**MgZn3O4 (Cm): finding the pressure that gives a chosen lattice parameter b**

This section determines the pressure at which MgZn3O4 (Cm) attains a lattice parameter b of 3.2112 Å, with a tolerance of 0.0020 Å. All runs use LDA in SIESTA. Runs are possible at 0, 2.5, 5 and 7.5 GPa and at no other setting.

Starting at 0 GPa, we obtain 3.2251 Å. The value so far is too high. It is known that pressure usually shortens the lattice parameters. The next setting is therefore 2.5 GPa, on the side this points to. It gives 3.2123 Å. This value is close enough to the target of 3.2112 Å. No further run is needed.